Adjusting share of Sb replaced by As to set the bulk modulus of AlGa2In2Sb5 (Cm)

The aim was a bulk modulus of 58.64 GPa for AlGa2In2Sb5 (Cm), with a tolerance of 0.70 GPa, reached by varying the share of Sb replaced by As. All runs were done in MACE 0.3.16 at the MACE-MPA-0 level. Runs were available for 0, 40, 60, 80 and 100 %, and only for these.

At 60 %, the starting point, the result was 51.42 GPa. The value was below the target. With one run only the direction was unknown, so 0 % was tried next, giving 45.61 GPa. The step had moved away from the target. The next run was therefore at 80 %, on the other side, and gave 54.79 GPa. Moving in the same direction, the next run was at 100 %, which gave 58.65 GPa. This was within the tolerance, and the search ended after four runs. By interpolating between the runs, the setting for exactly 58.64 GPa was estimated at about 99.9 %.